### Band gap of crystals that contain selenium: search for a target value

The band gap was to come to 0.823 eV, within 0.050 eV, for one of 15 crystals that contain selenium. The candidates were calculated singly with WC in Quantum ESPRESSO. Before these calculations, the structures had been relaxed with PBE. For all candidates the mean atomic mass was known in advance:

<table>
<tr><th>candidate</th><th>structure</th><th>mean atomic mass (u)</th></tr>
<tr><td>In2CdSe4</td><td>spinel</td><td>93.99</td></tr>
<tr><td>ScBiSb2Te3Se3</td><td>Pm</td><td>111.72</td></tr>
<tr><td>KNaPt4Se3S3</td><td>Cm</td><td>97.96</td></tr>
<tr><td>MgCd3Se2S2</td><td>Cmm2</td><td>72.95</td></tr>
<tr><td>MgCd3Se4</td><td>P-43m</td><td>84.68</td></tr>
<tr><td>Cd7SeS6</td><td>R3m</td><td>75.59</td></tr>
<tr><td>MgCd2Te2Se</td><td>P3m1</td><td>97.22</td></tr>
<tr><td>CdHgTeSe</td><td>I-4m2</td><td>129.89</td></tr>
<tr><td>Pb2TeSe</td><td>R-3m</td><td>155.24</td></tr>
<tr><td>Na4SeS</td><td>Amm2</td><td>33.83</td></tr>
<tr><td>Bi2Sb2Te3Se3</td><td>Pm</td><td>128.12</td></tr>
<tr><td>MgZn3Se2S2</td><td>P3m1</td><td>55.31</td></tr>
<tr><td>ZnHgTeSe</td><td>R3m</td><td>118.14</td></tr>
<tr><td>GeSnSe2</td><td>Cm</td><td>87.32</td></tr>
<tr><td>WSe3</td><td>P4/nmm</td><td>105.19</td></tr>
</table>

Among crystals that contain selenium, earlier results had shown that the band gap was mostly smaller where the mean atomic mass was higher. The candidates were picked with this in mind.

The search began with ZnHgTeSe, which gave 0.000 eV. The result was too low. Next came MgCd3Se2S2, with a lower mean atomic mass of 72.95 u, which gave 1.009 eV. Drawing a straight line through the last two results gave a mean atomic mass of about 81.28 u. MgCd3Se4, at 84.68 u, was closest among those left and gave 0.816 eV. Its result matched 0.823 eV within the tolerance, which made it the crystal looked for.